### Finding the pressure that gives Al2SbP (P3m1) a chosen volume per atom

For Al2SbP (P3m1), a volume per atom of 24.08 Å³ is targeted, with a tolerance of 0.04 Å³. The pressure is varied, and each setting is calculated with PET-MAD-S 1.6 in UPET. The search is restricted to 0, 0.5, 1 and 2 GPa, since runs are possible at these settings alone.

The initial setting is 0 GPa. It gives 24.83 Å³.

It is known that pressure lowers the volume per atom. With the current value too high, this fixes the side on which the next setting lies. The run at 1 GPa gave 24.45 Å³.

Following a straight line through the two latest results, the target should lie near 1.97 GPa. The run is made at 2 GPa and yields 24.09 Å³.

The result meets the target of 24.08 Å³ within the tolerance. No further run is needed, and the search ends after three runs.